Target for this series: a density of states near the Fermi level of 1.369 states/eV per atom for FeNi4Pt (P3m1), within 0.005 states/eV per atom, by adjusting the biaxial strain in the (0001) plane. Calculations are done with PBE in SIESTA. Structural relaxation was carried out separately, with PBEsol, before the present calculations. It should be recorded that runs were possible at -1, -0.5, 0, +0.5 and +1 % and at no other settings.

Starting at +1 %, the calculation yielded 1.424 states/eV per atom. Because the first run was made at the extreme setting and its result was too high, the search can proceed in one direction only. The run at 0 % followed and gave 1.382 states/eV per atom. The last two results, joined by a straight line, indicate roughly -0.31 %. At -0.5 %, the closest setting, the result was 1.359 states/eV per atom. The target of 1.369 states/eV per atom is bracketed by the results for -0.5 % and 0 %, which are neighbours among the available settings. Both miss the tolerance, so no setting is accepted. The result for -0.5 % is the closest, at 1.359 states/eV per atom. By linear interpolation the target would be reached at about -0.28 %.

A complete record of the runs, arranged in the order in which they were performed, is given below.

```
strain (%)  DOS within 0.2 eV of the Fermi level (states/eV per atom)
1                                                               1.424
0                                                               1.382
-0.5                                                            1.359
```